GaCo2Sn (P4/mmm): the pressure that gives the wanted lattice parameter c

The aim is a lattice parameter c of 6.00 Å for GaCo2Sn (P4/mmm), within 0.01 Å. The pressure required is searched for with PBE in GPAW. No settings other than 0, 3, 6 and 9 GPa were considered in the runs.

A first run at 9 GPa gives 5.93 Å. The result is too low, and pressure usually shortens the lattice parameters. The next setting is therefore 6 GPa, for which 5.96 Å is obtained. A straight line through the last two runs reaches the target at about 2.0 GPa. The nearest available setting, 3 GPa, gives 6.00 Å. This is within the tolerance, and the search is ended.